Hf2TaNbGe4 (Pmmm): biaxial strain in the (001) plane required for a given density

Task: find the biaxial strain in the (001) plane at which the density of Hf2TaNbGe4 (Pmmm) reaches 10.90 g/cm³, within 0.02 g/cm³. Calculations use PBE+D3(BJ) in the unnamed plane-wave code. Runs can only be made at the following settings: -1.2, 0, +1.2 and +2.4 %.

At +2.4 %, the first calculation yields 10.77 g/cm³. The result so far is too low, and stretching a crystal usually lowers its density. On that basis the search continues with 0 %, which returns 11.04 g/cm³. A straight line through the two latest points meets the target near +1.2 %, so +1.2 % is chosen. Result: 10.90 g/cm³. That meets the target of 10.90 g/cm³ within the set tolerance, so no further runs are needed.

All runs from this section are given below in order of execution.

| strain (%) | density (g/cm³) |
|---|---|
| 2.4 | 10.77 |
| 0 | 11.04 |
| 1.2 | 10.90 |